## Tuning the phonon-limited hole mobility at 300 K of HfSiC2 (P3m1) by strain along [1-100] under uniaxial stress

Looking for the strain along [1-100] under uniaxial stress that gives HfSiC2 (P3m1) a phonon-limited hole mobility at 300 K of 60.5 cm²/(V s) (within 3.0 cm²/(V s)). Using PBEsol in Quantum ESPRESSO 7.5. For the mobility, the bands were fitted to HSE06 in VASP, and the electron–phonon couplings come from a GGA in Quantum ESPRESSO. The available settings are -2.4, -1.6, -0.8 and 0 %. Nothing in between can be run.

First calculation at 0 % gives 28.2 cm²/(V s). The first run used the setting at one end of the range. Its value was too low. Only settings on one side are left, so -1.6 % is next. It gives 61.3 cm²/(V s). That is within the tolerance. We stop here.